Here we search for the share of Hg replaced by Zn that brings the volume per atom of HgS (zinc blende) to 19.8 Å³, to within 0.3 Å³. Each trial is a calculation with Stillinger-Weber in LAMMPS 22 Jul 2025. Only 0, 25, 50, 75 and 100 % are available as settings for the runs, and any answer must be chosen from among them.

The first run is made at 75 % and gives a value of 21.2 Å³. The value is above the target. Since one run does not show the direction, we try 50 % next and get 22.3 Å³. Moving that way took us further from the target, so we try 100 % on the other side instead and get 19.7 Å³. The result lies within the tolerance, which means the search is finished. Reaching 19.8 Å³ took three runs.